### Tuning the mean nearest-neighbour distance of IrWO5 (Amm2) by biaxial strain in the (001) plane

The aim is to find the biaxial strain in the (001) plane at which IrWO5 (Amm2) has a mean nearest-neighbour distance of 1.910 Å, within 0.002 Å. Method: rSCAN in VASP 6.6.1. Calculations can be done at -1.6, -0.8, 0, +0.8 and +1.6 % and at no other setting.

At 0 % the result is 1.891 Å. The current value is too low. It is known that stretching a crystal usually moves its atoms apart. This points to +1.6 %, and the run there gives 1.911 Å. That result is close enough to 1.910 Å. The search stops after two runs. An interpolation between the runs gives about +1.520 % for exactly 1.910 Å.